**Searching films with (11-20) faces that contain cobalt for a set net spin moment per atom**

Among 8 films with (11-20) faces that contain cobalt, the aim was a net spin moment per atom of 0.31 μB to within 0.04 μB. Each candidate was calculated in turn with LDA in SIESTA 5.4.2. Structural relaxation had been done separately, with PBEsol.

Each candidate's density of states near the Fermi level, taken from earlier calculations, is given in the table.

| candidate | crystal structure | film | DOS within 0.2 eV of the Fermi level (states/eV per atom) |
|---|---|---|---|
| CoNi(11-20) | WC type | 7.3 Å | 1.467 |
| CoPt(11-20) | R-3m | 9.3 Å | 1.291 |
| CoPd(11-20) | R-3m | 9.2 Å | 1.296 |
| Al3Co3Cu3Ir(11-20) | – | 8 Å, Co at the surface | 0.824 |
| CoRh(11-20) | WC type | 5.2 Å | 1.687 |
| CoRu3Mo3(11-20) | R3m | 6.7 Å | 1.214 |
| CoRu(11-20) | R-3m | 5.2 Å | 1.677 |
| FeCoNi(11-20) | P3m1 | 4.9 Å | 1.315 |

Earlier results for films with (11-20) faces that contain cobalt showed that those with a higher density of states near the Fermi level mostly had a larger net spin moment per atom, and this guided the choice.

We started with CoRu3Mo3(11-20), which gave 0.10 μB. This was too low, so the next candidate had a higher density of states near the Fermi level: FeCoNi(11-20), at 1.315 states/eV per atom. It gave 1.68 μB. Following a straight line through the last two points to a density of states near the Fermi level of about 1.227 states/eV per atom, we chose CoPt(11-20) (1.291 states/eV per atom). The result was 1.08 μB. The search closed after three runs without a result. Judged by the values obtained and the rule guiding the search, the density of states near the Fermi level sought lay between 1.214 states/eV per atom and 1.291 states/eV per atom. None of the candidates not yet computed fell within those limits. The closest value was 0.10 μB, for CoRu3Mo3(11-20).